A value of the share of La replaced by Li is looked for at which the density of La3Si2 (P4/mbm) lies within 0.20 g/cm³ of 2.09 g/cm³. The calculations are done in MACE 0.3.16 with MACE-MPA-0. The choice of settings is limited, since a run can be set up only at 0, 16.7, 83.3 and 100 %.

To begin with, a calculation is made at 100 %. It gives 1.66 g/cm³.

A value that is too low was found at the first setting, which lies at the edge of the available range. All remaining candidates are on one side of it. 83.3 % is therefore chosen, and the result is 2.77 g/cm³.

The target of 2.09 g/cm³ lies between the results for the neighbouring settings 83.3 % and 100 %, but neither result is within the tolerance. No setting meets the target. The closest is 100 %, with 1.66 g/cm³. A straight line between the two results reaches the target at about 94 %.